Matching a chosen density within a set of crystals of space group P-3m1

Goal of this workflow: among 9 crystals of space group P-3m1, find one whose density is within 0.100 g/cm³ of 7.014 g/cm³. The candidates are calculated one at a time in VASP at the LDA+U level.

The table below lists the mean atomic mass of each candidate, which is already known.

```
candidate  mean atomic mass (u)
Sc2O3                      27.6
LiTiTe2                    77.5
La2O3                      65.2
LiTiS2                     29.7
Y2O3                       45.2
In2O3                      55.5
LiTiSe2                    53.2
LiTiO2                     21.7
Gd2O3                      72.5
```

The search draws on a trend seen in earlier results for crystals of space group P-3m1: a higher mean atomic mass mostly comes with a higher density.

The first candidate is Gd2O3, and its density comes out at 8.840 g/cm³. Above target. Going to a lower mean atomic mass, we calculate LiTiSe2 (53.2 u) and get 5.027 g/cm³. Drawing a straight line through the two latest results, we expect the target near a mean atomic mass of 63.3 u. The closest remaining candidate is La2O3 (65.2 u), which gives 6.957 g/cm³. The result lies within the tolerance, which makes this crystal the answer.